# The density of AlRu (CsCl type) as a function of share of Ru replaced by Ni

At which share of Ru replaced by Ni does the density of AlRu (CsCl type) come to 7.463 g/cm³, within 0.100 g/cm³? We answer this with PET-OMat-S calculations in UPET. Runs are available at 0, 25, 50, 75 and 100 % and at no other setting.

The search begins at 100 %, which gives 5.920 g/cm³. Because the first run sits at an extreme setting and falls short of the target, every remaining candidate lies on one side of it. The next run uses 75 % and yields 6.423 g/cm³. A straight line through the last two runs reaches the target at about 23 %. The nearest available setting, 25 %, gives 7.396 g/cm³. This is within the tolerance, so the search ends.